We look for the share of Zr replaced by Sn at which Zr2Si2SO7 (Cm) has a mean nearest-neighbour distance of 1.745 Å, within 0.001 Å, using r2SCAN in VASP. Keep in mind that runs can be done only at 0, 25, 50, 75 and 100 %.

We start at 25 % and obtain 1.742 Å. The result lies too low. A single run shows no direction, so we add one at 50 %, giving 1.737 Å. A straight line through the last two runs reaches the target at about 10 %. The nearest available setting is 0 %, which gives 1.747 Å. There is no setting that works here. The target of 1.745 Å falls between the results for 0 % and 25 %, two neighbouring settings, and both miss it by more than the tolerance. 0 % is nearer, at 1.747 Å. A straight-line estimate gives about 10 %.